Dependence of the mean nearest-neighbour distance of InB3N4 (P-43m) on biaxial strain in the (001) plane

This section locates, by r2SCAN calculations in VASP, the biaxial strain in the (001) plane for which the mean nearest-neighbour distance of InB3N4 (P-43m) equals 1.705 Å within 0.001 Å. Calculations are available only at -0.75, 0, +0.75 and +1.5 %.

The first run, at +0.75 %, gives 1.714 Å.
The value so far is too high. Since stretching a crystal usually moves its atoms apart, the next run used -0.75 %, which gave 1.705 Å.
This result lies within the tolerance, which ends the search after two runs.